Selecting one of the crystals of three elements by volume per atom

This section records a search among 12 crystals of three elements for one with a volume per atom of 14.5 Å³, within 0.7 Å³. Each candidate was calculated in turn with PET-MAD-S 1.6 in UPET. The mean atomic mass of each candidate is already known and is listed below.

| candidate | structure | mean atomic mass (u) |
|---|---|---|
| Ge4PbO9 | C2 | 45.84 |
| TaVO5 | I4mm | 44.56 |
| NaLiC2 | Imm2 | 13.49 |
| BeSiAs2 | R3m | 46.74 |
| In2CdTe4 | Ama2 | 121.78 |
| In5TlBi6 | P-4m2 | 169.36 |
| Si12Ge3Sn | R3m | 42.10 |
| Al3B5As8 | Cm | 45.90 |
| Tl2BC2 | I4/mmm | 88.72 |
| MgTiF6 | R-3 | 23.27 |
| GaIn3N4 | Cm | 58.78 |
| TaBiC2 | P3m1 | 103.49 |

For crystals of three elements, earlier results indicate that a higher mean atomic mass mostly goes with a larger volume per atom, and I chose the candidates with this in mind. A first run for Al3B5As8 gives 17.4 Å³. Since the result is too high, the next candidate has a lower mean atomic mass. I chose MgTiF6 (23.27 u), which gives 14.2 Å³. This is the crystal sought, with a value that matches 14.5 Å³ within the tolerance.